**Biaxial strain in the (0001) plane as a handle on the volume per atom of Ge3C (P6_3mc)**

Which biaxial strain in the (0001) plane gives Ge3C (P6_3mc) a volume per atom of 18.98 Å³, within 0.03 Å³? Calculations with GFN1-xTB in tblite will tell us. Here the choice is fixed in advance: a run is possible at 0, +0.75, +1.5 and +2.25 % and at no other setting.

Our first run is at 0 %, and it returns 18.58 Å³. We are too low at this point. The physics helps here: stretching a crystal usually gives it more volume. So we move to +0.75 %, and that gives 18.78 Å³. Put a straight line through the last two results and it crosses the target around +1.50 %. The closest setting on offer is +1.5 %, which gives 18.98 Å³. Close enough to 18.98 Å³, and the search ends after three runs.

To keep track, the table below lists every run in the order we made them.

| strain (%) | volume per atom (Å³) |
|---|---|
| 0 | 18.58 |
| 0.75 | 18.78 |
| 1.5 | 18.98 |